The question here is which biaxial strain in the (0001) plane brings the minimum direct gap of CdS (wurtzite) to 2.690 eV within 0.009 eV. It is answered with mBJ calculations in VASP. Before these calculations, the structures were relaxed with a different method, r2SCAN. At settings other than 0, +1.5, +3 and +4.5 %, no runs could be done.

At +3 %, the first calculation gives 2.580 eV. This is too low, and one run does not show which way to go, so a second run is made at 0 %. It gives 2.692 eV. This meets the target within the tolerance, which ended the search.